The task is to find the strain along [001] under uniaxial stress at which K2PtCl4 (P4/mmm) has a band gap of 1.703 eV, to within 0.007 eV. I use vdW-DF-cx in SIESTA 5.4.2 for the runs. Calculations can be run at -1.5, -0.75, 0, +0.75 and +1.5 %, but not at values in between or beyond these.

The first run, at -1.5 %, gives 1.599 eV. Because the first run, at the end of the range, gave a value that was too low, I could only move in one direction. I chose 0 % and obtained 1.668 eV. A straight line through the last two runs reaches the target at about +0.76 %. The nearest available setting is +0.75 %, which gives 1.699 eV. That is within the tolerance, so the search stops here.